Finding the pressure at which GeBi2Te4 (R-3m) reaches a given density

Question: which pressure gives GeBi2Te4 (R-3m) a density of 7.6 g/cm³, to within 0.1 g/cm³? Runs with VASP 6.6.1 at the rev-vdW-DF2 level settle it. Runs are available only at 0, 1.5, 3 and 4.5 GPa.

The run at 0 GPa comes first and gives 7.3 g/cm³. The value so far is too low. Since pressure raises the density, the next setting is 1.5 GPa, which gives 7.6 g/cm³. This lies close enough to the target of 7.6 g/cm³, and the search is complete after two runs.